This search looks for a crystal with a maximum gap near the Fermi level of 0.290 eV, within 0.020 eV, among 10 point defects in crystals that contain sulfur. The maximum gap near the Fermi level is calculated with rev-vdW-DF2 in VASP 6.6.1, one candidate at a time. For each candidate, the change in volume per atom is already known from earlier calculations. The table shows these values.

```
candidate  crystal structure                      defect  change in volume (%)
HgPbS2                   R3m                    12.5% As                 1.094
ZrSnSe3S                P3m1  Al-doped, cell of 24 atoms                -2.121
Ge4S3O                    Pm                    6.25% In                 1.149
WMoSe3S                 P3m1  Te-doped, cell of 24 atoms                 1.631
Sn2SeS3                 P3m1  Br-doped, cell of 24 atoms                 2.208
GeBiSbS4                 R3m  Sn-doped, cell of 28 atoms                -0.370
PtSnS4                  P3m1  Ga-doped, cell of 24 atoms                -1.901
W3MoSe6S2               P3m1                    16.7% Br                 0.774
Mo2TeSeS2               P3m1   P-doped, cell of 24 atoms                -2.149
W4Se5S3                   Pm                      25% Ta                 1.389
```

The choice of candidates is guided by earlier results for point defects in crystals that contain sulfur. In these, the maximum gap near the Fermi level is mostly larger when the change in volume per atom is larger.

The search begins with Ga-doped PtSnS4, which gives a maximum gap near the Fermi level of 0.455 eV.

Since the value is too high, the next crystal needs a smaller change in volume per atom. P-doped Mo2TeSeS2 has a change in volume per atom of -2.149 %. Its calculated value is 0.294 eV.

This is the crystal the search was looking for. It was found after two runs.